**Finding the strain along [010] under uniaxial stress that gives MgGeO3 (Cmcm) a desired density**

Calculations with r2SCAN in the unnamed code are used to determine the strain along [010] under uniaxial stress at which MgGeO3 (Cmcm) reaches a density of 5.29 g/cm³, allowing a deviation of 0.01 g/cm³. Calculations are available only at 0, +0.75, +1.5 and +2.25 %, so the answer can be given only in terms of these settings.

A first calculation at +1.5 % gives a value of 5.24 g/cm³.

The present value is too low. Given that stretching a crystal usually lowers its density, the appropriate step is towards 0 %, and the run at that setting returned 5.29 g/cm³. With this value inside the tolerance, the search is complete, having taken two runs in total.